Which of 12 crystals of space group R3 has a minimum direct gap of 0.511 eV, within 0.100 eV? The minimum direct gap is calculated with PBEsol in CP2K, one candidate at a time.

The table lists the volume per atom of each candidate, taken from earlier calculations.

```
candidate   volume per atom (Å³)
YAl2GaO6                   10.17
Mg2TiSiO6                   9.65
Al3GaO6                     8.96
LuTaPb2O6                  15.15
Li2VBiO6                   11.17
WGe3Pb3O12                 17.39
WSi3Pb3O12                 16.54
ScAl2GaSe6                 21.91
ZnCdSi2Se6                 22.04
HfZn2SiO6                   9.94
Ge7Te6Se                   26.70
WSn3Pb3O12                 14.38
```

For crystals of space group R3, earlier results indicate that the minimum direct gap is mostly smaller where the volume per atom is larger. This serves as a guide.

The search starts with Al3GaO6, which gives 4.753 eV.

The result exceeds the target. The next candidate should have a larger volume per atom, and Ge7Te6Se, at 26.70 Å³, is chosen. It yields 0.331 eV.

The result falls short of the target. The next candidate should have a smaller volume per atom, and ZnCdSi2Se6, at 22.04 Å³, is chosen. It yields 0.501 eV.

The result matches the target of 0.511 eV within the tolerance. This crystal is the one looked for.